Search among 8 crystals that contain molybdenum for an effective electron mass of 0.56 mₑ, within 0.04 mₑ. Each effective electron mass is calculated separately, with LDA in Quantum ESPRESSO.

The table lists the band gap of each candidate. The values come from earlier calculations.

| candidate | band gap (eV) |
|---|---|
| MoS2 (P6_3/mmc) | 0.71 |
| MoSe2 (P6_3/mmc) | 0.70 |
| Li2MoSnO6 (R-3) | 2.45 |
| BaSrZnMoO6 (F-43m) | 2.10 |
| MoTeSe (P6_3mc) | 0.50 |
| Mo2TeSe3 (P3m1) | 0.51 |
| BaSrZnMoO6 (R-3m) | 2.08 |
| WMoTe4 (P-6m2) | 0.60 |

In crystals that contain molybdenum, the effective electron mass is mostly larger where the band gap is larger. Earlier results show this, and we use it to choose.

Start with BaSrZnMoO6 (R-3m). Result: 1.44 mₑ.

Since the result is too high, the next candidate has a smaller band gap. This is MoTeSe, with 0.50 eV. Its result: 0.48 mₑ.

By a linear estimate the target lies at a band gap near 0.63 eV. Among those left, WMoTe4 is closest (0.60 eV). Its result: 0.41 mₑ.

WMoTe4 breaks the rule of thumb. Its result lies further from the target. Other factors besides the band gap matter. The search continues. Since the result is too low, the next candidate has a larger band gap. This is MoS2, with 0.71 eV. Its result: 0.54 mₑ.

The result is within the tolerance. The search ends with this crystal.